The goal is an effective hole mass of 1.817 mₑ, within 0.004 mₑ, for LiNbO3 (R3c). The setting to adjust is the strain along [1-100] under uniaxial stress, and each run uses PBEsol in the unnamed plane-wave code. You may choose from -3, -2, -1 and 0 %, and no other settings are possible.

A first calculation at -3 % yields 1.802 mₑ. Since the starting setting was an extreme one and its result came out too low, the search can only move in one direction. Trying -1 % gives 1.829 mₑ. Drawing a straight line through the last two results gives an estimate of about -1.9 %. We run at -2 %, the nearest available setting, and get 1.817 mₑ. Since this is within the tolerance, no further runs are needed. In total the search took three runs.